A density of states near the Fermi level of 0.822 states/eV per atom, to within 0.050 states/eV per atom, is sought among 12 crystals of two elements. One candidate at a time is calculated with optB88-vdW in CP2K. The calculations were performed on structures previously relaxed at the PBE level. The mean atomic mass of each candidate is already known and is listed below.

| candidate | structure | mean atomic mass (u) |
|---|---|---|
| WSi2 | I4/mmm | 80 |
| PtSb2 | P-3m1 | 146 |
| PtRu2 | Immm | 132 |
| AlSn2 | I4/mmm | 88 |
| Pt3Ir | P4/mmm | 194 |
| MoP | WC type | 63 |
| CaSi | Cmcm | 34 |
| TaGe2 | P6_222 | 109 |
| TiSi | Pnma | 38 |
| ZrC | rock salt | 52 |
| TiW | Cmmm | 116 |
| PdSi | P2_13 | 67 |

Among crystals of two elements, those with a higher mean atomic mass have mostly been found to have a higher density of states near the Fermi level as well. The choice is guided accordingly.

For Pt3Ir, the first candidate, a density of states near the Fermi level of 1.678 states/eV per atom is calculated. The value exceeds the target. Next, TaGe2 is chosen for its lower mean atomic mass (109 u), and 0.374 states/eV per atom is obtained. By a straight line through the last two points, the target lies near a mean atomic mass of 138 u. PtRu2, with 132 u, comes closest and gives 0.825 states/eV per atom. The target, 0.822 states/eV per atom, is met by this crystal, which is therefore the one sought.